Determination of the strain along [11-20] under uniaxial stress at which AlN (wurtzite) attains a target band gap

Calculations with r2SCAN in VASP 6.6.1 were used to find the strain along [11-20] under uniaxial stress that brings the band gap of AlN (wurtzite) to 4.73 eV within 0.02 eV. Within this data set, the setting takes the values 0, +1, +2 and +3 % only.

The initial calculation at 0 % yields 4.93 eV.

A value that is too high at the very end of the range leaves only the settings on one side to be tried, and the search accordingly moved to +1 %, where the result was 4.86 eV.

From a straight line through the previous two runs, the target is expected at about +2.9 %. The next run was therefore made at +3 % and gives 4.70 eV.

The target is bracketed by the runs at +1 % and +3 %. A run at +2 %, between them, yields 4.78 eV.

The search ends without a setting within the tolerance. The target of 4.73 eV falls between the results at +2 % and +3 %, which are neighbours. Of these, +3 % comes closest with 4.70 eV. A linear estimate puts the target at about +2.6 %.